# Selecting from crystals of space group Pmmm that contain germanium by density of states near the Fermi level

The target is a density of states near the Fermi level of 0.74 states/eV per atom, within 0.01 states/eV per atom. The candidates are 12 crystals of space group Pmmm that contain germanium. Each run uses PBE in CP2K 2026.2 on one candidate. Earlier calculations give the volume per atom for every candidate. They are listed below.

| candidate | volume per atom (Å³) |
|---|---|
| Ti3VSi2Ge2 | 15.12 |
| ZrMoSiGe | 16.92 |
| Ti2SiGe | 15.49 |
| ZrTaGe2 | 18.22 |
| Ti3NbSi2Ge2 | 15.82 |
| ZrHfSiGe | 18.71 |
| CdGeH3F3 | 15.26 |
| V2SiGe | 13.84 |
| TiNbSiGe | 16.13 |
| Hf2SiGe | 18.43 |
| ZrTiSiGe | 17.35 |
| HfTiSiGe | 17.08 |

Within crystals of space group Pmmm that contain germanium, the density of states near the Fermi level is mostly lower where the volume per atom is larger. This rule from earlier results directs the search.

The search starts with ZrMoSiGe. The result is 0.57 states/eV per atom. The result is too low. So the search turns to a smaller volume per atom. The choice is CdGeH3F3, at 15.26 Å³. Its result is 0.10 states/eV per atom. The result for CdGeH3F3 departs from the expected trend. The volume per atom does not account for everything. Further candidates follow. A candidate with a smaller volume per atom was needed because the result was too low. V2SiGe, with 13.84 Å³, gave 0.74 states/eV per atom. The tolerance is met. The search ends after three runs.